# Which of the crystals of space group Fd-3m has the wanted formation energy

Goal: a formation energy of 0.278 eV/atom, within 0.050 eV/atom, among 10 crystals of space group Fd-3m. The formation energy comes from PBE calculations in the unnamed plane-wave code, one candidate at a time. Below, the candidates are listed with their volume per atom, taken from earlier calculations.

```
candidate  volume per atom (Å³)
SnSe2                    28.180
Ge3Sb4                   29.378
NaAu                     20.579
CsS2O6                   11.451
CsTe2O6                  16.427
La2Hf2O7                 14.441
TiNbN2                   10.194
AgSbO3                   14.183
CsSe2O6                  13.684
In2Ge2O7                 10.938
```

Among crystals of space group Fd-3m, the volume per atom and the formation energy have mostly risen together in earlier results: where the volume per atom is larger, the formation energy is usually higher. The search uses this as a guide.

First candidate: TiNbN2, with a formation energy of -1.351 eV/atom.

The result is below the target. I turn to a crystal with a larger volume per atom, NaAu (20.579 Å³), which gives -0.294 eV/atom.

The last two results, on a straight line, call for a volume per atom near 26.199 Å³. SnSe2 comes closest with 28.180 Å³ and gives -0.332 eV/atom.

The result for SnSe2 goes against the guide, so volume per atom cannot be the only factor. The search continues from here. Since the value is too low, a larger volume per atom is needed. Ge3Sb4 has 29.378 Å³ and gives 0.297 eV/atom.

With this, the crystal that meets the target of 0.278 eV/atom is found, and the search ends.